### A screen of crystals of three elements by longitudinal speed of sound

Out of 10 crystals of three elements, which one has a longitudinal speed of sound of 5.5 km/s (within 0.1 km/s)? To find out, we calculated the longitudinal speed of sound for the candidates one after the other, using PBEsol in the unnamed plane-wave code. To guide the search, the table shows the known mean atomic mass of each candidate.

\begin{tabular}{lrr}
\hline
candidate & structure & mean atomic mass (u) \\
\hline
NiAgRu2 & P4/mmm & 92.18 \\
Sn2Sb2O7 & Fd-3m & 53.90 \\
HfTiC2 & I4\_1/amd & 62.59 \\
Mo6As5P & P-62m & 81.77 \\
RuTeSe & Pmn2\_1 & 102.55 \\
Sc5GaN6 & P-3m1 & 31.55 \\
K4I3Cl & Im-3m & 71.57 \\
HfTaC & R3m & 123.82 \\
Ta2AsP & P-6m2 & 116.95 \\
Mg2Pd3O8 & P6\_3mc & 38.14 \\
\hline
\end{tabular}

Previous results for crystals of three elements suggest that the mean atomic mass and the longitudinal speed of sound tend to move in opposite directions: a higher mean atomic mass mostly means a lower longitudinal speed of sound. We let this guide our choice.

We started with HfTaC, which gives 4.4 km/s.

The result is too low. NiAgRu2, with a mean atomic mass of 92.18 u, is a candidate with a lower mean atomic mass, and it gives 5.6 km/s.

So this is the crystal we were looking for.